### The pressure at which CO2 (Pnma) reaches a target lattice parameter c

We look for the pressure at which the lattice parameter c of CO2 (Pnma) reaches 3.6125 Å within 0.0200 Å, and answer this with rev-vdW-DF2 calculations in CP2K 2026.2. Calculations are possible at 0, 1, 2, 3 and 4 GPa and at no intermediate or further settings.

We start at 3 GPa and obtain 3.4550 Å. The value so far is too low. Since pressure usually shortens the lattice parameters, the next run moves to 2 GPa, which gives 3.5310 Å. From a linear estimate through the last two runs, the target lies at about 0.9 GPa. The closest setting we can use is 1 GPa, which gives 3.6206 Å. This is close enough to the target of 3.6125 Å, which ends the search after three runs.